The aim of this search is to find which of 11 crystals of space group I-42m that contain sulfur has a formation energy of -0.8251 eV/atom, within 0.0300 eV/atom. The formation energy is calculated with PBEsol in VASP 6.6.1 for one candidate at a time.

The mean atomic mass of every candidate is already known and is listed in the following table.

```
candidate,mean atomic mass (u)
BeAg2PbS4,70.02
Al2CuAgS4,44.20
Na2CdSnS4,50.67
Cu2HgGeS4,66.07
TiAu4S4,107.11
MgZn2CdS4,49.46
Hf3NbS8,73.74
MnCu2SnS4,53.62
TiCu4S4,47.81
TiAg4S4,67.51
MgZn3S4,43.59
```

Earlier results for crystals of space group I-42m that contain sulfur indicate that a higher mean atomic mass mostly goes together with a higher formation energy. The choice of candidates was based on this. The search begins with MgZn2CdS4, for which the calculation gives -0.9013 eV/atom. As this is below the target, the next candidate is MnCu2SnS4, whose mean atomic mass of 53.62 u is higher. Its calculation yields -0.4115 eV/atom. As this is above the target, the next candidate is Na2CdSnS4, whose mean atomic mass of 50.67 u is lower. Its calculation yields -0.7629 eV/atom. At this point the search comes to an end without a match. Taken together, the results so far and the rule that guided the search place the wanted crystal at a mean atomic mass between 49.46 u and 50.67 u, yet none of the candidates not yet tried falls in that interval. The closest result was that of Na2CdSnS4, at -0.7629 eV/atom.